The question is which of 10 films with (100) faces has an ionisation energy of 6.4 eV, within 0.1 eV. The ionisation energy is calculated for one candidate at a time with RPBE in SIESTA 5.4.2. Structural relaxation was done separately with PBE, and the relaxed structures were used as input.

Earlier calculations provide band gap for all candidates, as summarised below.

<table>
<tr><th>candidate</th><th>crystal structure</th><th>film</th><th>band gap (eV)</th></tr>
<tr><td>In5AsP4(100)</td><td>Imm2</td><td>6.4 Å</td><td>0.8</td></tr>
<tr><td>Al4GaAs5(100)</td><td>Imm2</td><td>6.1 Å</td><td>0.4</td></tr>
<tr><td>AlGa4P5(100)</td><td>I-4m2</td><td>5.8 Å</td><td>0.5</td></tr>
<tr><td>SnSiO4(100)</td><td>Pmn2_1</td><td>7.5 Å</td><td>0.4</td></tr>
<tr><td>Al5As4P(100)</td><td>Imm2</td><td>4.0 Å</td><td>2.1</td></tr>
<tr><td>KMgAs(100)</td><td>P4/nmm</td><td>11.4 Å</td><td>1.0</td></tr>
<tr><td>Ge5C(100)</td><td>Imm2</td><td>3.8 Å</td><td>0.7</td></tr>
<tr><td>YTaO4(100)</td><td>P2_1</td><td>10.3 Å</td><td>3.1</td></tr>
<tr><td>LiGeBO4(100)</td><td>I-4</td><td>9.1 Å</td><td>3.4</td></tr>
<tr><td>ZrO2(100)</td><td>Pca2_1</td><td>13.3 Å</td><td>3.6</td></tr>
</table>

Previous results on films with (100) faces were used as a guide. For these, a larger band gap has mostly been accompanied by a higher ionisation energy. For Al4GaAs5(100), taken as the first candidate, 5.1 eV is obtained. Too low a value is obtained, so the search moves to a larger band gap. Al5As4P(100), at 2.1 eV, gives 5.5 eV. This is too low, so a crystal with a larger band gap is taken next: LiGeBO4(100), with a band gap of 3.4 eV. It gives 7.0 eV. From a straight line through the two most recent results, a band gap of about 2.9 eV is expected to meet the target. YTaO4(100), with 3.1 eV, is nearest among those left and yields 6.4 eV. With the target of 6.4 eV matched within tolerance, the search ends at this crystal after four runs.